Let's search 10 films that contain selenium for one whose ionisation energy comes to 6.1 eV, within 0.1 eV, calculating one candidate at a time with LDA in SIESTA. Here is the band gap for every candidate, taken from earlier calculations:

<table>
<tr><th>candidate</th><th>crystal structure</th><th>film</th><th>band gap (eV)</th></tr>
<tr><td>Pb2TeSe(11-20)</td><td>R-3m</td><td>4.4 Å</td><td>1.3</td></tr>
<tr><td>ZnHg2Te2Se(100)</td><td>Imm2</td><td>8.8 Å</td><td>0.9</td></tr>
<tr><td>Hg3TeSe2(110)</td><td>–</td><td>7 Å, Se at the surface</td><td>0.7</td></tr>
<tr><td>MgZnSeS(11-20)</td><td>P3m1</td><td>4.0 Å</td><td>3.3</td></tr>
<tr><td>ZnSe(11-20)</td><td>wurtzite</td><td>6.0 Å</td><td>2.6</td></tr>
<tr><td>NaAlSeS(11-20)</td><td>R3m</td><td>16.2 Å</td><td>1.8</td></tr>
<tr><td>SrSe(110)</td><td>rock salt</td><td>6.6 Å</td><td>1.0</td></tr>
<tr><td>InCuSe2(110)</td><td>I-42d</td><td>8.2 Å</td><td>0.7</td></tr>
<tr><td>CdHgSeS(11-20)</td><td>P3m1</td><td>6.4 Å</td><td>1.7</td></tr>
<tr><td>SnPb2TeSe2(110)</td><td>I4/mmm</td><td>9.2 Å</td><td>0.3</td></tr>
</table>

So for films that contain selenium, earlier results say the band gap and the ionisation energy mostly rise together. A larger band gap tends to mean a higher ionisation energy, and we pick on that basis.

The search opens with Pb2TeSe(11-20), with an ionisation energy of 4.9 eV.

This undershoots. The search turns to ZnSe(11-20), whose band gap is larger at 2.6 eV. The result is 6.1 eV.

That matches 6.1 eV, so the search ends here after two runs.